Using UPET 0.3.1 and PET-OMAD-S, we look for the pressure at which the calculated elastic constant C11 of Pb (fcc) equals 50.0 GPa, allowing a deviation of 1.0 GPa. Keep in mind that runs are available only at 0, 1, 2 and 4 GPa, so the answer has to be one of these values.

A first run at 0 GPa gives a value of 44.5 GPa. Run one took an extreme setting and fell short. Settings on one side are all that is left. Trying 1 GPa gives 49.8 GPa. That is close enough to the target of 50.0 GPa, and the search stops after two runs.